We have 11 crystals of three elements. We want one with a minimum direct gap of 2.47 eV, give or take 0.09 eV. Each candidate is calculated separately with revPBE in FLEUR. Keep in mind how the structures were prepared. They were relaxed earlier with PBE.

The table below lists the mean atomic mass of every candidate. These values are already known.

| candidate | structure | mean atomic mass (u) |
|---|---|---|
| YScO3 | P3m1 | 36.4 |
| Pb2TeSe | P3m1 | 155.2 |
| Cs2TeI6 | Fm-3m | 128.3 |
| MgCd2O3 | P-3m1 | 49.5 |
| YGaP2 | P-4m2 | 55.1 |
| HfTiO4 | P-4m2 | 48.4 |
| GaInO3 | R32 | 46.5 |
| Cd2TeSe | P3m1 | 107.8 |
| BaMg2Bi2 | P-3m1 | 120.8 |
| Y2ZnO4 | R3m | 43.9 |
| GaBAs2 | R3m | 57.6 |

The mean atomic mass is a good guide here. For crystals of three elements, earlier results show that a higher mean atomic mass mostly means a smaller minimum direct gap. We choose candidates with this in mind.

The search starts at MgCd2O3. There the minimum direct gap is 0.64 eV.

The target is higher than this. We move to a crystal with a lower mean atomic mass. That is Y2ZnO4, at 43.9 u. The result is 2.42 eV.

That is a match. The crystal meets the target of 2.47 eV, and the search ends after two runs.